This search varies the biaxial strain in the (0001) plane for GaSe (P6_3/mmc). The target effective electron mass is 0.349 mₑ, within 0.010 mₑ. Each run is a calculation with PBE+D3(BJ) in VASP. Calculations can be done at -2.4, 0, +1.2 and +2.4 % and at no other setting.

First run at +1.2 %. Result: 0.095 mₑ. Too low. With one run, the way to go is unclear. The second run, at 0 %, gives 0.108 mₑ. Not far enough yet. Going further, to -2.4 %, gives 0.349 mₑ. The target 0.349 mₑ is met within the tolerance. The search ends here.

The table gives every run in sequence.

```
strain (%)	electron mass (mₑ)
1.2	0.095
0	0.108
-2.4	0.349
```